Calculations with PBE, run in CP2K, were set up to find the biaxial strain in the (110) plane at which the volume per atom of LaCuSeO (P4/nmm) reached 18.44 Å³, give or take 0.04 Å³. Only a fixed set of settings was available for the simulations: -2, -1, 0, +1 and +2 %.

The first run, at 0 %, gave 18.64 Å³.

The value so far was too high. Since stretching a crystal usually gives it more volume, the next run used -1 %, which gave 18.42 Å³.

With that, the target of 18.44 Å³ was met, and the search stopped.